For LuYZrTa (Pmm2), the pressure is sought at which the lattice parameter b equals 5.0570 Å within a tolerance of 0.0060 Å. The calculations are done with PBEsol in VASP. Only the settings 0, 2, 4 and 8 GPa are available for the runs.

Starting at 0 GPa, the calculation gives 5.0906 Å. The result so far is too high, and since pressure usually shortens the lattice parameters, the setting 2 GPa is the appropriate next step. It gives 5.0576 Å. The result agrees with the target of 5.0570 Å within the tolerance, so the search is complete after two runs.